The task: among 11 crystals that contain barium, find one with a mean nearest-neighbour distance of 2.130 Å, give or take 0.040 Å. Each candidate is calculated separately with PET-OMat-S, using UPET 0.3.1. We already know the mean atomic mass of every candidate, as listed below.

```
candidate	structure	mean atomic mass (u)
BaSrTaAlO6	F-43m	52.9
BaVSb2	I4/mmm	107.9
BaSi2	P4_332	64.5
BaZn2	Imma	89.4
Ba3CdP2O	P4/mmm	86.0
BaSi2	P6/mmm	64.5
Ba2TiVS6	P-3m1	56.6
BaCaWMoO8	I-4	48.8
BaSr2S3	P-3m1	68.1
Ba2La2CuO6	I4/mmm	64.7
BaWO4	I4_1/amd	64.2
```

Earlier results for crystals that contain barium show that those with a higher mean atomic mass mostly have a larger mean nearest-neighbour distance. We use this to guide the choice. The first candidate is BaSr2S3. Its mean nearest-neighbour distance comes out as 3.078 Å. That's above the target. Next is BaSrTaAlO6, whose mean atomic mass is lower at 52.9 u, and it gives 2.141 Å. That matches the target of 2.130 Å, so the search ends with this crystal.